For BeO (zinc blende), the minimum direct gap is to be brought to 7.645 eV, within 0.030 eV, by varying the biaxial strain in the (111) plane. Calculations with WC in Quantum ESPRESSO supply the values. Runs can be performed at -1.6, -0.8, 0, +0.8 and +1.6 % and at no other settings.

A first calculation at +1.6 % yields 7.055 eV. A value too low at the extreme setting leaves settings on one side only. Of these, 0 % comes next. Its result is 7.431 eV. By a linear estimate from the two most recent runs, the target lies at about −0.91 %. At −0.8 %, the nearest available setting, the result is 7.546 eV. A linear estimate from the last two results puts the target near −1.49 %. The closest setting available, −1.6 %, gives 7.652 eV. With the target at 7.645 eV, the result falls within the tolerance. The search therefore stops.